There are 14 crystals of space group P2 to choose from. We want one whose formation energy is -0.611 eV/atom, within 0.100 eV/atom, and we calculate one candidate at a time with r2SCAN in VASP 6.6.1.

Earlier calculations give the mean nearest-neighbour distance of each candidate. The table below lists these values.

```
candidate    mean nearest-neighbour distance (Å)
TaNbIn2O8                                  1.961
ZrHfSi2O8                                  1.808
AlCuMo2Se8                                 2.447
ZrTiVSi6                                   2.542
ZrHfSn2O8                                  2.035
HfSiO4                                     1.702
HfSiGeO6                                   1.689
ZrHf2GeO8                                  1.971
ZrTaWSi6                                   2.559
ZrHfGe2O8                                  1.907
ZrTiTa4Si12                                2.563
Al8As5P3                                   2.405
In7Cu2Ag2Au                                2.800
NbSiGeO6                                   1.687
```

We can make use of earlier results for crystals of space group P2. In those, the mean nearest-neighbour distance and the formation energy mostly rise together, so a larger mean nearest-neighbour distance points to a higher formation energy. The search opens with TaNbIn2O8, whose formation energy turns out to be -2.607 eV/atom. The result falls short of the target. So we look for a larger mean nearest-neighbour distance and take ZrTiVSi6, with 2.542 Å. Its result is -0.434 eV/atom. A linear estimate from the last two results points to a mean nearest-neighbour distance of about 2.495 Å. Among the remaining crystals, AlCuMo2Se8 is closest at 2.447 Å, and it yields -0.336 eV/atom. With AlCuMo2Se8 we moved away from the target, not toward it. The mean nearest-neighbour distance is a guide, not a rule, so the search continues. We are above the target, so the next crystal should have a smaller mean nearest-neighbour distance. Al8As5P3 fits, with 2.405 Å, and gives -0.672 eV/atom. We are now within the tolerance, so this is the crystal the search was meant to find.